## PbZrO3 (cubic perovskite): choosing the pressure to reach a target change in volume per atom

The question here is at which pressure the change in volume per atom of PbZrO3 (cubic perovskite) reaches −2.5 %, within 0.2 %. We answer it with PBE calculations in Quantum ESPRESSO 7.5. We can run the calculation at 2, 4, 6 and 8 GPa, and at no other setting.

A first run at 6 GPa yields −3.5 %.

The value is below the target. With only one point we cannot tell the direction, so we try 8 GPa next and get −4.5 %.

From the last two runs, a linear estimate gives about 4.0 GPa. At 4 GPa, the nearest available setting, the result is −2.4 %.

Since this is within the tolerance, we stop here.